### Finding the biaxial strain in the (0001) plane that gives Te (P3_221) a chosen strain normal to the plane

The question is which biaxial strain in the (0001) plane brings the strain normal to the plane of Te (P3_221) to −1.22 %, within 0.10 %. Calculations with rev-vdW-DF2 in VASP 6.6.1 answer it. The set of possible settings is limited to -1.6, -0.8, +0.8 and +1.6 %.

At −0.8 %, the first result is 0.61 %.
So far the result is too high. Since a crystal that is stretched in a plane usually gets thinner across it, the next setting is +1.6 %. It gave −1.20 %.
The target is met at +1.6 %, with −1.20 %. In total, two runs were needed.